# Adjusting biaxial strain in the (001) plane to reach a target band gap for H2O (I4_1/amd)

At which biaxial strain in the (001) plane does the band gap of H2O (I4_1/amd) come to 5.860 eV within 0.006 eV? This was determined from a series of r2SCAN calculations performed with Quantum ESPRESSO 7.5. The atomic positions and cell parameters used were those obtained from a previous PBE+D3(BJ) relaxation. Runs are available at -1, -0.5, 0, +0.5 and +1 % and at no other settings.

At 0 %, the calculated value is 5.918 eV. This is too high, and since a single run does not indicate which direction to take, a second run was performed at -1 %. It gives 5.979 eV. A linear estimate based on the last two points places the target near +0.95 %. We therefore ran at +1 %, the closest setting available, and obtained 5.858 eV. This meets the target within the tolerance, and the search is therefore complete.